### Finding the wanted mean nearest-neighbour distance among crystals of space group R3m

We search 11 crystals of space group R3m for a mean nearest-neighbour distance of 2.301 Å, with a tolerance of 0.030 Å. Candidates are calculated one by one using PBEsol in the unnamed plane-wave code.

The following table gives the known mean atomic mass for each candidate.

```
candidate   mean atomic mass (u)
Al4GaN5                    24.77
Al2CS                      24.51
Hf2Nb2VC5                  65.38
Cu3Pd3Sn2                  93.41
Al4Sb2PN                   49.55
HfAlWC                    100.33
AlGa3InN5                  42.10
Zr2AuIrSn2                134.84
ZnAlSbTe                   85.43
Al2SbAs                    62.66
Hf2CN                      95.75
```

For crystals of space group R3m, earlier results link a higher mean atomic mass to a larger mean nearest-neighbour distance in most cases. The choice of candidates follows this rule.

Starting with Hf2CN, we get 2.123 Å. The value is too low. HfAlWC, with a higher mean atomic mass of 100.33 u, comes next and gives 2.312 Å. With this result the target of 2.301 Å is met, and the search among the crystals is complete.